We look for a density of 7.18 g/cm³, within 0.20 g/cm³, among 8 crystals of two elements, calculating one candidate at a time with r2SCAN in the unnamed code.

The mean atomic mass of every candidate is already known:

| candidate | structure | mean atomic mass (u) |
|---|---|---|
| Fe7Co | Im-3m | 56.2 |
| CoSn | P6/mmm | 88.8 |
| NaCl | P6_3/mmc | 29.2 |
| CsCl | rock salt | 84.2 |
| Ti3Al | P6_3/mmc | 42.6 |
| SnO | CsCl type | 67.4 |
| PtS2 | fluorite | 86.4 |
| HgS2 | rutile | 88.2 |

Earlier results show a rule for crystals of two elements: if the mean atomic mass is higher, the density is mostly higher too. The choice follows this rule.

First comes CsCl: 3.25 g/cm³.

The result is below the target, so we move to a higher mean atomic mass. The crystal HgS2, at 88.2 u, gives 5.20 g/cm³.

This lies below the target. A crystal with a higher mean atomic mass comes next, namely CoSn (88.8 u), and the result is 8.88 g/cm³.

The search ends here without a match. From the results so far and the search rule, the crystal we want should have a mean atomic mass between 88.2 u and 88.8 u, but none of the untried candidates falls in that range. The closest result was that of CoSn, at 8.88 g/cm³.